# Target band gap: a search through films that contain aluminium

Among 8 films that contain aluminium, one with a band gap of 0.58 eV is sought. The tolerance is 0.05 eV. Calculations use PBEsol in VASP 6.6.1 and cover one candidate per run.

The mean nearest-neighbour distance of each candidate is known from earlier calculations. The values are listed below.

```
candidate         crystal structure    film  mean nearest-neighbour distance (Å)
Al2Ga2InAs5(100)              I-4m2   8.1 Å                               2.4604
AlTlAsP(11-20)                 P3m1   6.2 Å                               2.4453
AlCu2Ag2(11-20)                 R3m   8.4 Å                               2.5303
AlMoSi(0001)                 P3_212   4.4 Å                               2.5238
AlSb(110)               zinc blende   8.7 Å                               2.6592
AlN(11-20)                 wurtzite   9.4 Å                               1.8444
ScAlGaN3(110)                  I4mm   4.3 Å                               2.0305
Al3Ni2Rh(001)                  C2/m  18.7 Å                               2.4703
```

For films that contain aluminium, earlier results link the mean nearest-neighbour distance to the band gap. A larger mean nearest-neighbour distance mostly means a smaller band gap. Candidates are chosen accordingly.

The search starts with Al2Ga2InAs5(100). The calculated band gap is 0.87 eV. The value lies above the target. So the next candidate should have a larger mean nearest-neighbour distance. AlCu2Ag2(11-20) is chosen, at 2.5303 Å. Its result is 0.00 eV. Linear estimate: mean nearest-neighbour distance of about 2.4837 Å. Nearest remaining candidate: Al3Ni2Rh(001), at 2.4703 Å. Result: 0.00 eV. After three runs, the search is closed without a result. By the guiding rule and the values obtained, the wanted crystal should have a mean nearest-neighbour distance between 2.4604 Å and 2.4703 Å. No remaining candidate has a mean nearest-neighbour distance in that range. The nearest value came from Al2Ga2InAs5(100), at 0.87 eV.